The task is to identify, among 13 crystals that contain carbon, one with a volume per atom of 12.6 Å³ within 0.4 Å³. Calculations with GFN1-xTB in tblite 0.8.0 are carried out for one candidate at a time.

The known values of mean atomic mass for the candidates are collected in the table below.

| candidate | structure | mean atomic mass (u) |
|---|---|---|
| Si7SnC4 | P3m1 | 30.28 |
| ZrSi4C5 | I-4 | 26.36 |
| Si3Ge2PbC2 | Cmm2 | 57.59 |
| SiC3 | C2 | 16.03 |
| Si3PbC4 | P-43m | 42.44 |
| Si7Sn2C | Cm | 44.60 |
| Si3Ge2PbC2 | Pm | 57.59 |
| Ti8C5 | R-3m | 34.08 |
| Si4GeC5 | Imm2 | 24.50 |
| Ti5C2N3 | C2/m | 30.54 |
| Si2SnC5 | P3m1 | 29.37 |
| GeSiC2 | P31m | 31.18 |
| Si12SnPbC2 | R3m | 42.93 |

Earlier results for crystals that contain carbon show that those with a higher mean atomic mass mostly have a larger volume per atom, and this guides the choice of candidates.

The first candidate is Si12SnPbC2, whose volume per atom comes out as 20.2 Å³. The result lies above the target. Accordingly, SiC3 was selected, whose mean atomic mass of 16.03 u is lower. Its calculation yielded 8.0 Å³. Joining the last two results by a straight line gives a mean atomic mass of about 26.17 u for the target. Among those left, ZrSi4C5 (26.36 u) is nearest, and its result was 12.1 Å³. A linear estimate from the last two results suggests a mean atomic mass of roughly 27.62 u. The closest remaining candidate is Si2SnC5, with 29.37 u, whose calculation yielded 10.7 Å³. Contrary to the guiding tendency, Si2SnC5 led away from the target, which suggests that factors other than mean atomic mass play a part. Further candidates are examined below. Because the result is too low, a candidate with a higher mean atomic mass followed, namely Ti8C5 with 34.08 u. The calculated value is 11.8 Å³. The last two results, taken on a straight line, point to a mean atomic mass of approximately 37.51 u. This is best matched among the remaining crystals by Si3PbC4, with 42.44 u. The result was 12.4 Å³. This crystal is therefore the one sought, and the search is concluded after six runs.